Goal: among 13 films with (11-20) faces, a crystal with an ionisation energy of 4.348 eV (within 0.050 eV). Each candidate was run singly with PBE in GPAW. The calculations started from structures already relaxed with PBEsol. For each candidate the band gap had been calculated before. The table gives these values.

| candidate | crystal structure | film | band gap (eV) |
|---|---|---|---|
| Si(11-20) | P6_3/mmc | 7.7 Å, H-capped | 1.69 |
| Si3Ge(11-20) | P3m1 | 7.7 Å, H-capped | 1.78 |
| Hg3Te2Se(11-20) | P3m1 | 6.8 Å | 0.78 |
| Zn5Si5C5S3O2(11-20) | – | 8 Å, O at the surface | 0.54 |
| Na2BiSbS4(11-20) | – | 8 Å, Sb at the surface | 1.73 |
| GaInSbN(11-20) | P3m1 | 7.7 Å | 0.21 |
| LiZnSnAs2(11-20) | – | 8 Å, Zn at the surface | 0.22 |
| AlGaSbP(11-20) | R3m | 8.2 Å | 0.89 |
| Si2GeSnC2(11-20) | P3m1 | 7.0 Å | 0.15 |
| ZnHgSe2(11-20) | P3m1 | 4.1 Å | 2.19 |
| Pb2SeS(11-20) | P3m1 | 7.6 Å | 1.62 |
| AsP(11-20) | R3m | 5.4 Å | 0.31 |
| Zn2SeS(11-20) | R3m | 7.8 Å | 2.28 |

Previous results for films with (11-20) faces had shown that the ionisation energy was mostly higher where the band gap was larger. This was used to pick candidates.

The first crystal calculated was Si(11-20), with a result of 4.926 eV.

Result too high. Moved to a smaller band gap with Hg3Te2Se(11-20) (0.78 eV): 4.920 eV.

Above target, so the search went to Si2GeSnC2(11-20), whose band gap of 0.15 eV is smaller. Result: 4.377 eV.

Its result lay within the tolerance, so this was the crystal looked for. The search ended after three runs.